## LaLuO3 (R-3c): the pressure required for a given density

What pressure brings the density of LaLuO3 (R-3c) to 8.895 g/cm³, within 0.040 g/cm³? This was settled by calculations with PBEsol, using VASP 6.6.1. No runs can be made at settings other than 0, 4, 8, 12 and 16 GPa.

A first run was made at 0 GPa and gave 8.275 g/cm³. Because the result so far was too low and pressure raises the density, 8 GPa was chosen next. It gave 8.713 g/cm³. A straight line through the last two results gives about 11.3 GPa for the target. The nearest available setting is 12 GPa, which gave 8.909 g/cm³. The target of 8.895 g/cm³ is met within the tolerance, so no further runs were needed.